**Finding the biaxial strain in the (001) plane that gives YSc2Al2N5 (C2/m) a wanted density**

For YSc2Al2N5 (C2/m) I look for the biaxial strain in the (001) plane that brings the density to 4.64 g/cm³ within 0.01 g/cm³. The runs are PBEsol calculations done in VASP. I can only run calculations at the following settings: -1, -0.5, 0, +0.5 and +1 %.

A first calculation at −1 % yields 4.75 g/cm³. Because stretching a crystal usually lowers its density, a value that is too high tells me which side to search. I choose 0 % and obtain 4.68 g/cm³. Drawing a straight line through the two latest results, I expect the target at roughly +0.57 %. The nearest setting I can use is +0.5 %. It gives 4.64 g/cm³. With this value inside the tolerance, the search is complete after three runs.

The table below gathers every run from this entry, in the order I carried them out.

```
strain (%)  density (g/cm³)
−1                     4.75
0                      4.68
0.5                    4.64
```